## Search over share of Ga replaced by Al for the volume per atom of GaP (zinc blende)

For GaP (zinc blende), the share of Ga replaced by Al giving a volume per atom of 20.473 Å³, within 0.020 Å³, was sought. The runs used PET-OMAD-S in UPET 0.3.1. Runs were available for 0, 25, 50, 75 and 100 %, and only for these.

The search began at 50 %, which gave 20.294 Å³.
The first value fell short of the target, and a second run at 25 % was needed to find the direction. It gave 20.201 Å³.
A straight line through the last two runs reached the target at about 98 %. The nearest available setting was 100 %, which gave 20.466 Å³.
Since this met the target within the tolerance, the search was complete after three runs.